Which of 9 crystals that contain zinc has a band gap of 2.3 eV, within 0.1 eV? The band gap is calculated with PBE+rVV10L in VASP 6.6.1, one candidate at a time. The crystal structures used here had previously been relaxed with r2SCAN. As a guide, the following table gives the mean atomic mass of each crystal, already known.

| candidate | structure | mean atomic mass (u) |
|---|---|---|
| Zn3AlInO6 | R3m | 39.4 |
| Mg5ZnO6 | P-6m2 | 23.6 |
| MgZnO2 | R-3m | 30.4 |
| Zn3Sb2 | Pn-3m | 87.9 |
| ZnSnO2 | R-3m | 54.0 |
| ScZn3InO6 | R3m | 41.1 |
| ZnCd5O6 | P-6m2 | 60.3 |
| ZnGeO2 | R-3m | 42.5 |
| Ca5ZnO6 | P-6m2 | 30.1 |

Among crystals that contain zinc, previous calculations indicate that a higher mean atomic mass usually goes with a smaller band gap. This trend informs which candidate to examine next.

1. The first calculation, for Zn3Sb2, yields 0.0 eV.
2. The last result lies below the target, which points to a crystal with a lower mean atomic mass. ZnGeO2, at 42.5 u, produces 0.4 eV.
3. Too low, then. Moving to a lower mean atomic mass leads to Mg5ZnO6 (23.6 u), for which the calculation returns 2.6 eV.
4. Linear estimation gives a mean atomic mass of about 26.2 u for the target. Among the candidates left, Ca5ZnO6 lies nearest at 30.1 u, and its result is 2.3 eV.

That matches the target of 2.3 eV, so this crystal is the one being looked for.